## Search over the biaxial strain in the (001) plane for a desired density of WCl6 (Im-3m)

Which biaxial strain in the (001) plane gives WCl6 (Im-3m) a density of 2.785 g/cm³, within 0.006 g/cm³? To find out, we ran r2SCAN+rVV10 calculations in VASP at several settings. The available settings for this search are -0.5, 0, +0.5 and +1 %, so the answer has to be taken from these alone.

A first calculation at +1 % gives a value of 2.715 g/cm³. With the value too low, the choice of the next setting follows from the fact that stretching a crystal usually lowers its density. Accordingly, 0 % is tried next, and it yields 2.772 g/cm³. The change was in the right direction but too small, so we go on to -0.5 % and obtain 2.801 g/cm³. The search ends without a setting inside the tolerance. The target of 2.785 g/cm³ falls between the results for -0.5 % and 0 %, which are adjacent among the available settings, yet both miss it. 0 % comes closest, with 2.772 g/cm³. Interpolating linearly between the two gives an estimate of about -0.22 %.

For reference, every run from the preceding steps is collected here in chronological order.

\begin{tabular}{lr}
\hline
strain (\%) & density (g/cm³) \\
\hline
1 & 2.715 \\
0 & 2.772 \\
-0.5 & 2.801 \\
\hline
\end{tabular}